Among 10 crystals that contain bismuth, the aim was a minimum direct gap of 1.58 eV to within 0.04 eV. Each candidate was calculated in turn with LDA in VASP.

From earlier calculations, the candidates had the following values of mean nearest-neighbour distance:

<table>
<tr><th>candidate</th><th>mean nearest-neighbour distance (Å)</th></tr>
<tr><td>BiSeI (Pnma)</td><td>2.894</td></tr>
<tr><td>Cs2InBiF6 (Fm-3m)</td><td>2.484</td></tr>
<tr><td>BiSeBr (Pnma)</td><td>2.842</td></tr>
<tr><td>BiSeCl (Pnma)</td><td>2.806</td></tr>
<tr><td>Sr2TaBiO6 (I4/m)</td><td>2.125</td></tr>
<tr><td>BaNaZrBiO6 (F-43m)</td><td>2.229</td></tr>
<tr><td>ZrPbBi2O6 (R3)</td><td>2.175</td></tr>
<tr><td>LiBiF4 (R-3m)</td><td>2.150</td></tr>
<tr><td>SnPbBi2O6 (R3)</td><td>2.167</td></tr>
<tr><td>K5AuBiP (P6_3mc)</td><td>2.988</td></tr>
</table>

We relied on a trend seen earlier for crystals that contain bismuth, where those with a larger mean nearest-neighbour distance mostly had a smaller minimum direct gap. The search began with BiSeBr, at 1.47 eV. This was too low, so the next candidate had a smaller mean nearest-neighbour distance: BiSeCl, at 2.806 Å. It gave 1.58 eV. After two runs, BiSeCl gave 1.58 eV and met the target.